Among 16 crystals of space group R32, the search looks for a minimum direct gap of 0.7 eV, allowing 0.1 eV. Each candidate is calculated separately with PBEsol in Quantum ESPRESSO. From earlier calculations, the mean nearest-neighbour distance is known for each candidate. The values are:

```
candidate   mean nearest-neighbour distance (Å)
KZn2BCl2O3                                 1.89
Na2NbPO6                                   1.77
BaCO3                                      1.57
KBe2BO3F2                                  1.59
SrHfAl2O6                                  1.95
ZrAl2PbO6                                  1.97
Sc2ZrPbO6                                  2.05
LiTa2CuO6                                  1.97
ScInO3                                     2.09
HfAl2PbO6                                  1.97
Na2NbAsO6                                  1.85
CaZrAl2O6                                  1.93
Y2TiSnO6                                   2.03
SrTiBi2O6                                  2.06
Y2TiPbO6                                   2.03
SrTiGa2O6                                  1.92
```

The choice of the next candidate follows a trend from earlier results for crystals of space group R32: where the mean nearest-neighbour distance is larger, the minimum direct gap is mostly smaller. The search starts with Y2TiSnO6, which gives 1.0 eV. The value is too high. The candidate SrTiBi2O6 has a larger mean nearest-neighbour distance, 2.06 Å, and its result is 0.7 eV. This crystal is the one sought, and the search stops after two runs.